## Minimum direct gap across crystals of four elements and the search for a target value

Using mBJ in VASP 6.6.1, the minimum direct gap of 16 crystals of four elements is calculated one at a time until one comes to 1.047 eV, within 0.100 eV. The structures used here come from an earlier relaxation with PBEsol, not with the method used for these values.

We already know the mean atomic mass of all the candidates. They are listed here:

```
candidate    structure  mean atomic mass (u)
Ba2HfTiO6         Amm2                 59.70
ZrHfTi2S8           Pm                 51.83
GaInTl2Se4       I-42m                113.65
Ga2Cu2SeS3          C2                 55.21
HfTiPb2O6         Imm2                 73.68
ScAlCu2O4        P-3m1                 32.88
GaInCu2S4          I-4                 54.98
ZnCu2SiSe4         I-4                 67.06
Zr2TiSiO8        I-4m2                 32.20
Sc2GaInO6        P-3m1                 37.04
Al4GaBN6          P3m1                 22.71
Sr2MgSO6         Fm-3m                 32.76
NaAgH2O2      P2_12_12                 27.48
AlGaSbP           P3m1                 62.36
LiMg14SbO16     P4/mmm                 22.65
ScAlCdO4           R3m                 35.48
```

In earlier results for crystals of four elements, the ones with a higher mean atomic mass were mostly the ones whose minimum direct gap was smaller, and that guided the order of the search.

1. First came Ga2Cu2SeS3. Its minimum direct gap came out at 1.365 eV.
2. That is too high, so the next candidate has a higher mean atomic mass: Ba2HfTiO6, with 59.70 u. It gave 3.919 eV.
3. The result for Ba2HfTiO6 did not follow the rule of thumb and moved away from the target. The mean atomic mass is clearly not the only thing that matters, so I kept going. Since the result is above the target, I moved to a higher mean atomic mass and took GaInTl2Se4 (113.65 u), which gave 1.064 eV.

That matches the target of 1.047 eV within the tolerance, so this is the crystal I was looking for. It took three runs to find it.